**Determining the pressure needed for a given volume per atom of Pt (fcc)**

This section shows how the pressure needed for a volume per atom of 15.7 Å³ in Pt (fcc) can be found by calculation. We accept a deviation of 0.1 Å³ and use LAK in VASP. It should be kept in mind that runs are possible at 0, 4, 8 and 16 GPa and at no other settings.

The first run, at 0 GPa, gives 16.1 Å³.

The current value is too high. From physics we expect the following: pressure lowers the volume per atom. Following this, we continue with 4 GPa and obtain 15.8 Å³.

This is within the tolerance of the target, so the search ends here after two runs.